Which of 11 crystals of three elements has a band gap of 1.124 eV, within 0.090 eV? The band gap is calculated with AM05 in SIESTA, one candidate at a time. The calculations start from structures already relaxed with HSE06.

Already available for each candidate is its mean atomic mass, as follows.

<table>
<tr><th>candidate</th><th>structure</th><th>mean atomic mass (u)</th></tr>
<tr><td>BaReF6</td><td>R-3m</td><td>55</td></tr>
<tr><td>CuScO2</td><td>R-3m</td><td>35</td></tr>
<tr><td>RePbF6</td><td>R-3m</td><td>63</td></tr>
<tr><td>CaReF6</td><td>R-3m</td><td>43</td></tr>
<tr><td>ZrSnO4</td><td>Pmmm</td><td>46</td></tr>
<tr><td>MgSiO3</td><td>R-3</td><td>20</td></tr>
<tr><td>InAlN2</td><td>Pna2_1</td><td>42</td></tr>
<tr><td>SrReF6</td><td>R-3m</td><td>48</td></tr>
<tr><td>Mg2PN3</td><td>Cmc2_1</td><td>20</td></tr>
<tr><td>LuVO4</td><td>I4_1/a</td><td>48</td></tr>
<tr><td>ZrSnO4</td><td>Pmm2</td><td>46</td></tr>
</table>

For crystals of three elements, earlier results show that the band gap is mostly smaller when the mean atomic mass is higher, so the next candidate is chosen with that in mind.

The first calculation, for InAlN2, gives 1.749 eV. Too high, so the search moves to a higher mean atomic mass. SrReF6, at 48 u, gives 1.470 eV. The last two results, joined by a straight line, suggest a mean atomic mass of about 55 u. Among the remaining crystals, BaReF6 at 55 u is closest. It gives 1.462 eV. That lies above the target. Choosing a higher mean atomic mass leads to RePbF6, at 63 u, which gives 1.143 eV. This crystal is the one that was looked for, so the search ends here.